# Finding the pressure that gives Pd3Pt5Si8 (Pm) a target lattice parameter a

At which pressure does the lattice parameter a of Pd3Pt5Si8 (Pm) come to 5.5181 Å, within 0.0030 Å? Calculations with PET-OMAD-S in UPET 0.3.1 answer this. Results are available for 0, 1.5, 3 and 4.5 GPa, and nowhere in between.

At 0 GPa, the starting run gives 5.5589 Å.

The value so far is too high. Since pressure usually shortens the lattice parameters, the next run uses 3 GPa, which gives 5.5180 Å.

That result is close enough to 5.5181 Å, and the search stops after two runs.

Between the runs, an interpolation places exactly 5.5181 Å at about 2.99 GPa.